Search for the pressure that gives Mg5Zn3S8 (R3m) a target minimum direct gap

At which pressure does the minimum direct gap of Mg5Zn3S8 (R3m) come to 1.066 eV, within 0.010 eV? Calculations with PBE, run in VASP 6.6.1, are used to answer this. Only the settings 0, 2.5, 5 and 10 GPa can be used for runs.

A first run at 0 GPa gives 0.969 eV. An extreme setting was used first and produced a result below the target. Only one side of the range is left to search. 2.5 GPa gave 1.007 eV. A straight line through the last two runs reaches the target at about 6.4 GPa. The nearest available setting, 5 GPa, gives 1.041 eV. The direction was right, the step too short. The next run, at 10 GPa, gives 1.098 eV. The search ends without a match. Between 5 GPa and 10 GPa, which are adjacent settings, the target of 1.066 eV is crossed, but neither result is within the tolerance. Closest: 5 GPa, giving 1.041 eV. By linear interpolation, the target would be reached at about 7.2 GPa.